This entry records the search for a crystal, among 11 films that contain tellurium, with a surface energy of 0.311 J/m², within 0.020 J/m². The surface energy is calculated with PBE in SIESTA 5.4.2, one candidate at a time. Previous calculations give the following values of the mean nearest-neighbour distance for the candidates.

| candidate | crystal structure | film | mean nearest-neighbour distance (Å) |
|---|---|---|---|
| CdTe(110) | rock salt | 12.9 Å | 2.94 |
| Na6SiTe(11-20) | P-6m2 | 5.3 Å | 2.99 |
| NiPdTeSe(11-20) | P3m1 | 4.0 Å | 2.48 |
| IrTe2(10-10) | CdI2 type | 10.2 Å | 2.64 |
| PtTeSe(11-20) | P3m1 | 5.9 Å | 2.57 |
| AlCuTe2(110) | I-42d | 10.8 Å | 2.61 |
| Hg2TeSe(11-20) | P3m1 | 9.1 Å | 2.71 |
| ZnTe(110) | zinc blende | 6.6 Å | 2.67 |
| MgTe(10-10) | wurtzite | 15.8 Å | 2.80 |
| InTe(100) | I4/mcm | 12.9 Å | 3.04 |
| PtTeS(11-20) | P3m1 | 5.8 Å | 2.47 |

For films that contain tellurium, previous results show a tendency for the surface energy to be lower where the mean nearest-neighbour distance is larger. This is used to guide the search.

The initial calculation, for PtTeS(11-20), returns 0.739 J/m². Too high, so MgTe(10-10) is tried next, with a larger mean nearest-neighbour distance of 2.80 Å. Its result is 0.317 J/m². With this result inside the tolerance, the crystal sought has been found after two runs.